Which of 11 crystals that contain mercury has a volume per atom of 26.75 Å³, within 0.60 Å³? Candidates are calculated one at a time with PBE+U in VASP. Known mean atomic mass for all candidates:

```
candidate    structure  mean atomic mass (u)
VMnHg2F10       P2_1/c                 49.79
VMn6HgO12          P-1                 38.66
Ni3HgOF6        Cmc2_1                 46.06
Eu2CuHg8        P4/mmm                179.29
Cr7HgO12           R-3                 37.83
Co3Hg3B4O12         R3                 46.08
Mn4CoHgO8        F-43m                 43.38
Gd5Cu2Hg        I4/mcm                139.24
LiFeHgF6         P-31c                 41.93
Na2FeHgF7         Ima2                 39.58
EuTmHg2Sn     P4_2/mnm                168.16
```

Among crystals that contain mercury, a higher mean atomic mass has mostly gone with a larger volume per atom in earlier results, so the choice is made with that in mind.

The search starts with VMnHg2F10, whose volume per atom comes out at 15.54 Å³.

Below target, so the next pick is Gd5Cu2Hg, whose mean atomic mass, 139.24 u, is higher. Result: 26.31 Å³.

Gd5Cu2Hg meets the target with 26.31 Å³, after two runs.